At which pressure does the lattice parameter c of B2AsN (P-4m2) reach 4.237 Å, within 0.002 Å? Calculations with PET-OMat-S in UPET 0.3.1 answer this. We are restricted to the settings 0, 2, 4 and 8 GPa, since these are the only ones for which calculations can be run.

At 0 GPa, the starting point, the result is 4.264 Å. The value so far is too high. Since pressure usually shortens the lattice parameters, the next setting lies on the side that corrects this, and it is 4 GPa. It gives 4.238 Å. With this result inside the tolerance, the search is complete. It took two runs.